# Finding the biaxial strain in the (10-10) plane that gives Ti3SiC2 (P6_3/mmc) a target density

The aim of this search is to find the biaxial strain in the (10-10) plane at which the density of Ti3SiC2 (P6_3/mmc) reaches 4.41 g/cm³, within 0.01 g/cm³. Each run is a PBEsol calculation in the unnamed plane-wave code. No run can be made at settings other than 0, +1, +2 and +3 %.

Starting at 0 %, the calculation returns 4.61 g/cm³. A result that is too high can be corrected with a known relation, namely that stretching a crystal usually lowers its density. Following it, the search continues at +1 %, which gives 4.54 g/cm³. The last two results define a straight line that reaches the target at about +2.9 %. Since the closest setting available is +3 %, the next run uses it and gives 4.41 g/cm³. This value matches 4.41 g/cm³ within the tolerance, which ends the search.